The task was to find which of 12 crystals of space group Pmn2_1 had a shear modulus of 21.75 GPa, within 0.90 GPa. The shear modulus was calculated with SevenNet-0 in SevenNet for one candidate at a time. The volume per atom of each candidate was already known from earlier calculations and is listed below.

```
candidate   volume per atom (Å³)
Ti2Pd2SiGe                15.405
Al2SeS                    25.045
AlCuTe2                   28.119
CuAg2Sn                   17.781
ZrTiSi2                   16.372
Ni2SiGe                   12.904
CoCuSiGe                  13.263
Pd2SiGe                   15.697
Pt2SiGe                   16.323
NiPdB                     11.268
ZnCd2TeSeS                28.431
NiPdGe2                   15.060
```

Earlier results for crystals of space group Pmn2_1 showed that those with a larger volume per atom mostly had a lower shear modulus, and this guided the choice of candidates. Pt2SiGe was taken first, and its shear modulus came out at 17.87 GPa. The value fell short of the target, so the search turned to a crystal with a smaller volume per atom, NiPdGe2 at 15.060 Å³. The result was 22.07 GPa. This crystal met the requirement, and no further candidates were checked.